Calculations with PBE, carried out in VASP, are used to find the biaxial strain in the (001) plane at which Al3GaAs2P2 (Pm) has a maximum zone-centre phonon frequency without LO shift of 415.9 cm⁻¹, to within 0.9 cm⁻¹. At settings other than -1, 0, +1 and +2 %, no runs could be done.

The search begins at 0 %, where the result is 421.4 cm⁻¹.

As the value is too high and its dependence on the setting is not yet known, a second calculation is performed at +1 %. It yields 415.7 cm⁻¹. The result therefore agrees with the target of 415.9 cm⁻¹ within the tolerance, and no further run is needed.